For Na3PS4 (I-43m), we search for the strain along [111] under uniaxial stress that yields a band gap of 2.546 eV within 0.004 eV, running r2SCAN calculations in Quantum ESPRESSO. Before these calculations, the crystal structures had been relaxed with PBEsol. We restrict the runs to 0, +1.5, +3 and +4.5 %, and no intermediate settings are computed.

We begin at +3 % and obtain 2.522 eV. We need a second point to find the direction, as the result is too low. At 0 %, the calculation yields 2.575 eV. A straight line through the last two runs reaches the target at about +1.6 %. The nearest available setting is +1.5 %, and it gives 2.546 eV. With this result inside the tolerance, the search concludes.